Using PBEsol in Quantum ESPRESSO 7.5, we work through 11 films with (110) faces that contain oxygen, one at a time, in search of an ionisation energy of 6.1 eV within 0.1 eV. For each candidate, the band gap is already known from earlier calculations:

```
candidate      crystal structure                    film  band gap (eV)
ZnBe3O4(110)                Amm2                   6.4 Å           2.52
SiO2(110)                 C222_1                   8.7 Å           5.15
TiO2(110)               I4_1/amd                   8.0 Å           2.58
In2O3(110)                  C2/m                   9.5 Å           0.96
Ta2O5(110)                  Cmmm                  11.1 Å           2.40
Cd2As2O7(110)               C2/m                  16.4 Å           1.80
Si3SO5(110)                    –  11 Å, S at the surface           2.99
TaRhO4(110)               I4_1md                   9.5 Å           0.40
SrO(110)               rock salt                   9.1 Å           1.66
Mg4ZnO5(110)                C2/m                  11.3 Å           1.88
Si2N2O(110)               Cmc2_1                   4.7 Å           3.38
```

Among films with (110) faces that contain oxygen, a larger band gap mostly goes with a higher ionisation energy, according to earlier results. The search uses this to pick the next candidate.

Our first calculation, for TiO2(110), gives an ionisation energy of 7.0 eV. This is too high, so we turn to a crystal with a smaller band gap: Cd2As2O7(110), with 1.80 eV, which gives 7.2 eV. The rule of thumb fails for Cd2As2O7(110), whose result moves away from the target. Other factors besides the band gap play a part. We continue with In2O3(110), whose band gap is smaller at 0.96 eV, because the last result is too high. This yields 6.0 eV. With this value within the tolerance, the search has found its crystal after three runs.